The task is to determine at which pressure the shortest interatomic distance of TiPt3 (P6_3/mmc) comes to 2.724 Å within 0.002 Å. Each run is a PBEsol calculation in the unnamed plane-wave code. The setting cannot be varied freely here, because results can be obtained at -2, -1, 0, 0.3, 0.7, 1.5, 3, 5, 7.5 and 10 GPa and at no other values.

A first calculation at 0 GPa yields 2.754 Å.

So far the value is too high. Since pressure usually brings the atoms closer together, the next setting should lie on the side that corrects this, and we therefore try 0.3 GPa, which gives 2.753 Å.

If the last two results are joined by a straight line, the target falls at about 9.00 GPa. We calculate at 10 GPa, the available setting nearest to it, and get 2.723 Å.

This falls within the tolerance, and with it the search ends after three runs in all.